**Biaxial strain in the (11-20) plane required for a target band gap in Al3InP4 (P3m1)**

The aim is to find the biaxial strain in the (11-20) plane at which Al3InP4 (P3m1) has a band gap of 1.399 eV, to within 0.020 eV. Calculations were performed with PBE using VASP 6.6.1. The search is restricted to the computed settings, namely 0, +1, +2 and +3 %.

The search begins at +2 %, where the result is 1.286 eV. Being too low, the result calls for a second run. With no direction known from one run, 0 % is chosen, giving 1.496 eV. From the last two points, a linear estimate puts the target at roughly +0.9 %. The nearest setting is +1 %, where the result is 1.390 eV. The result is close enough to 1.399 eV, so no further runs are needed. The search took three runs.

All of the runs described in this section appear in the table below, ordered as they were performed.

<table>
<tr><th>strain (%)</th><th>band gap (eV)</th></tr>
<tr><td>2</td><td>1.286</td></tr>
<tr><td>0</td><td>1.496</td></tr>
<tr><td>1</td><td>1.390</td></tr>
</table>